### Screening films with (11-20) faces for a target surface energy

Goal: a surface energy of 0.83 J/m², within 0.07 J/m², among 9 films with (11-20) faces. One candidate per run, calculated with r2SCAN in VASP 6.6.1. From earlier calculations, the candidates have the following values of mean nearest-neighbour distance:

| candidate | crystal structure | film | mean nearest-neighbour distance (Å) |
|---|---|---|---|
| Zn3Te2Se(11-20) | P3m1 | 6.4 Å | 2.50 |
| MoB2(11-20) | P6/mmm | 6.0 Å | 1.93 |
| Ca2TeSe(11-20) | R3m | 4.7 Å | 2.80 |
| Al2GaAs3(11-20) | P3m1 | 8.0 Å | 2.43 |
| NaLuS2(11-20) | R-3m | 7.7 Å | 2.62 |
| NiCuSb2(11-20) | P-3m1 | 4.0 Å | 2.47 |
| ScTaN2(11-20) | P6_3/mmc | 7.6 Å | 2.10 |
| InNiAg(11-20) | P3m1 | 8.9 Å | 2.64 |
| NbSiC2(11-20) | R3m | 6.4 Å | 1.89 |

Within films with (11-20) faces, candidates with a larger mean nearest-neighbour distance have mostly shown a lower surface energy in earlier results, which directs the selection.

1. Run 1: MoB2(11-20), giving 2.17 J/m².
2. This is too high, so the next candidate has a larger mean nearest-neighbour distance: Al2GaAs3(11-20), with 2.43 Å. It gives 0.80 J/m².

With this crystal the target 0.83 J/m² is met, and the search ends after two runs.